Among 8 single layers that contain selenium, the one with an ionisation energy of 6.146 eV, within 0.060 eV, was sought. The ionisation energy was calculated for one candidate at a time with HSEsol in VASP. Prior to these calculations, the structures were relaxed with PBE. Earlier calculations have provided the band gap for each candidate. These values are given below.

```
candidate	band gap (eV)
Ge4Te3Se	1.3
WMoTe2Se2	1.7
As2Se3	2.6
GaInSeS	2.1
HfPtSe4	1.6
As2Se2S	2.7
Sn4Te3Se	1.1
ZrSe2	1.1
```

Among single layers that contain selenium, a larger band gap has been found in earlier results to go mostly with a higher ionisation energy, and the choice of candidates was guided accordingly.

1. First, Ge4Te3Se was calculated, yielding an ionisation energy of 4.648 eV.
2. A crystal with a larger band gap was needed after this low value, and As2Se2S, at 2.7 eV, was calculated, giving 6.227 eV.
3. The two most recent results, joined by a straight line, point to a band gap of roughly 2.6 eV. As2Se3, with 2.6 eV, is the nearest remaining candidate, and its calculation gave 6.114 eV.

The result matches the target of 6.146 eV, and the search among the crystals was ended.